At which biaxial strain in the (0001) plane does the mean nearest-neighbour distance of C (P6_3/mmc) come to 1.5535 Å, to within 0.0020 Å? This question is addressed through revPBE+D3(BJ) calculations carried out in CP2K 2026.2. It should be noted that results can be obtained only at -0.8, 0, +0.8 and +1.6 %.

The initial run was made at 0 % and produced 1.5330 Å. The value obtained so far is too low. Since stretching a crystal usually moves its atoms apart, the next run was made at +1.6 %, which gives 1.5543 Å. This lies within the tolerance of the target, and the search is concluded after two runs.